# Picking a crystal with a given maximum zone-centre phonon frequency without LO shift from crystals with the cubic Laves structure

We are looking for a crystal among 13 crystals with the cubic Laves structure with a maximum zone-centre phonon frequency without LO shift of 293 cm⁻¹, give or take 6 cm⁻¹. Each candidate is calculated in turn with MACE-MPA-0 in MACE. For each candidate, the volume per atom is already known from earlier calculations:

| candidate | volume per atom (Å³) |
|---|---|
| Au2Pb | 22.485 |
| ZrW2 | 18.816 |
| TaZn2 | 14.832 |
| Mg2Hf | 21.476 |
| Co2Mo | 12.031 |
| NaAu2 | 21.136 |
| Au2Bi | 22.284 |
| TiMo2 | 16.683 |
| ThNi2 | 16.569 |
| YSn2 | 27.675 |
| LaNi2 | 16.562 |
| V2Mo | 14.196 |
| ZrV2 | 16.585 |

To choose among the candidates, we lean on earlier results for crystals with the cubic Laves structure. In those, a larger volume per atom mostly came with a lower maximum zone-centre phonon frequency without LO shift.

Our first calculation is for NaAu2. The result is 175 cm⁻¹. That is too low. The next candidate, V2Mo, has a smaller volume per atom (14.196 Å³) and gives 227 cm⁻¹. To bring the value up, we choose a crystal with a smaller volume per atom, namely Co2Mo (12.031 Å³). The result is 290 cm⁻¹. The result falls inside the tolerance, so this crystal is the one we were after.